This page records a search among 8 films with (111) faces for a surface energy of 2.5 J/m², with a tolerance of 0.1 J/m². Each candidate is calculated in turn with LDA in Quantum ESPRESSO. The table below lists the mean nearest-neighbour distance for each candidate, taken from earlier calculations.

| candidate | crystal structure | film | mean nearest-neighbour distance (Å) |
|---|---|---|---|
| In(111) | fcc | 10.7 Å | 3.19 |
| Ni(111) | fcc | 9.9 Å | 2.41 |
| Cs2TeCl6(111) | Fm-3m | 11.6 Å | 2.75 |
| K2Se(111) | antifluorite | 4.3 Å | 3.22 |
| Nb(111) | bcc | 4.7 Å | 2.55 |
| Ag3Hg(111) | Cu3Au type | 7.1 Å | 2.85 |
| Cu2O(111) | Pn-3m | 9.7 Å | 1.81 |
| FeNi3(111) | Cu3Au type | 4.0 Å | 2.36 |

Earlier results for films with (111) faces show that those with a larger mean nearest-neighbour distance mostly have a lower surface energy, which guides the choice.

Starting with Cs2TeCl6(111), the result is 0.1 J/m². The result is too low. Choosing a smaller mean nearest-neighbour distance, we take FeNi3(111), whose mean nearest-neighbour distance is 2.36 Å, and get 2.6 J/m². That makes this the crystal we were after, and the search is complete.